For ScS (rock salt), a Debye temperature of 411.4 K is wanted, within 5.0 K. The share of Sc replaced by Mn that gives it is found from r2SCAN calculations in GPAW. Available settings: 0, 25, 50 and 100 %. No other settings can be run.

A first run at 25 % gives 495.4 K. This is too high. From one run, the direction is not known. So a second run is made at 100 %. It gives 414.7 K. The tolerance is met, so no further runs are needed.